Target: a bulk modulus of 166.32 GPa, within 6.00 GPa, among 11 crystals of space group P4/mmm that contain gold. Calculations are PET-OMat-S in UPET, one candidate per run.

I collected the formation energy of the candidates from earlier calculations:

| candidate | formation energy (eV/atom) |
|---|---|
| CsKAu2 | -0.3172 |
| Mg6CuAu | -0.1607 |
| Cs2LuAuI6 | -1.2509 |
| K2FeAuH6 | -0.0453 |
| InNiAu2 | -0.0893 |
| Co2AuSn | 0.1136 |
| La2ZnAu | -0.5629 |
| Mn2NiAu | -0.0343 |
| CsNaAu2 | -0.2652 |
| CsRbAu2 | -0.3158 |
| V2FeAu | 0.0166 |

I go by a trend among crystals of space group P4/mmm that contain gold: a higher formation energy usually comes with a higher bulk modulus.

1. For Mn2NiAu, the first candidate, the result is 150.40 GPa.
2. The result is below the target, so I picked V2FeAu, with a higher formation energy of 0.0166 eV/atom. Result: 162.23 GPa.

This is within tolerance, so the search ends here after two runs.